Which of 11 crystals that contain aluminium has an effective electron mass of 0.400 mₑ, within 0.010 mₑ? The effective electron mass is calculated with LDA in GPAW, one candidate at a time.

We start from known values. The band gap of each candidate has been calculated before, and the table shows the results.

```
candidate    structure  band gap (eV)
Al2O3             C2/m          4.755
Al2O3             R-3c          6.306
Al3InN4             Pm          2.281
Al2In2As3P          Pm          0.710
Al3CuAs2Se2      P-4m2          0.993
Al3InO6             R3          3.871
Sc3AlInN5         Imm2          0.746
AlH3              R-3c          2.340
ScAl2GaN4           Pm          3.333
ScAlGa2S6           R3          0.848
Al4SeS3           P3m1          1.127
```

For crystals that contain aluminium, earlier results suggest that the effective electron mass tends to be larger when the band gap is larger. We let this guide the search.

Our first choice is Al3CuAs2Se2, which gives 0.126 mₑ. Since the value is too low, we look for a larger band gap. Al2O3 (C2/m), at 4.755 eV, gives 0.391 mₑ. The result fits the target of 0.400 mₑ, so this is the crystal we wanted. In all, the search took two runs.